The runs below seek the strain along [100] under uniaxial stress at which NbW2Mo (Pm) has a density of 14.007 g/cm³, within 0.005 g/cm³. All of them were carried out with PBE in VASP. Calculations in this data set can be run only at -0.75, 0, +0.75 and +1.5 %, and no intermediate settings are available.

The first run, at 0 %, gives 14.037 g/cm³. The value so far was too high, and since stretching a crystal usually lowers its density, the search moved to +0.75 %, which gave 14.004 g/cm³. The result falls within the tolerance around the target 14.007 g/cm³, which ended the search after two runs. By interpolation between the calculated points, the value would be exactly 14.007 g/cm³ at about +0.682 %.